**The pressure at which FePtSb (P-62m) reaches a given mean nearest-neighbour distance**

The question here is what pressure brings the mean nearest-neighbour distance of FePtSb (P-62m) to 2.6823 Å, within 0.0010 Å. Runs with PBE in VASP are used to find it. Within this data set, results can only be looked up at 0, 2, 4 and 6 GPa.

The first setting tried is 0 GPa, and the result is 2.6897 Å. We know that pressure usually brings the atoms closer together. With the value so far too high, the next run is placed at 4 GPa. It gives 2.6748 Å.

A straight line through the last two runs reaches the target at about 2.0 GPa. The nearest available setting is 2 GPa, which gives 2.6826 Å. That lies close enough to the target of 2.6823 Å, so no further runs are needed.